**Which of the crystals of space group Fmm2 has the wanted mean nearest-neighbour distance?**

Our aim was to find a candidate among 8 crystals of space group Fmm2 with a mean nearest-neighbour distance within 0.020 Å of 2.424 Å. The calculations were done one crystal at a time in MACE 0.3.16 with MACE-MPA-0.

The table below lists the mean atomic mass of each candidate, which we already know.

| candidate | mean atomic mass (u) |
|---|---|
| Hf3Nb5N8 | 69.5 |
| SiSnSe4 | 77.1 |
| HfSi3O8 | 32.6 |
| Ni3Au2Pd2Pt | 122.2 |
| Pb4TeSeS2 | 137.4 |
| Nb4C3N | 52.7 |
| CoCu2SnSe4 | 77.6 |
| Al3Cu2Ru | 51.5 |

Our choice was guided by earlier results for crystals of space group Fmm2, where those with a higher mean atomic mass mostly also have a larger mean nearest-neighbour distance. The first candidate is Ni3Au2Pd2Pt, and its mean nearest-neighbour distance comes out as 2.649 Å. The value is above the target, so we picked SiSnSe4, which has a lower mean atomic mass (77.1 u). Its result is 2.389 Å. A linear estimate based on the last two results gives a mean atomic mass of about 83.2 u. Of the remaining crystals, CoCu2SnSe4 is closest at 77.6 u, and its result is 2.422 Å. That is close enough, so this is the one.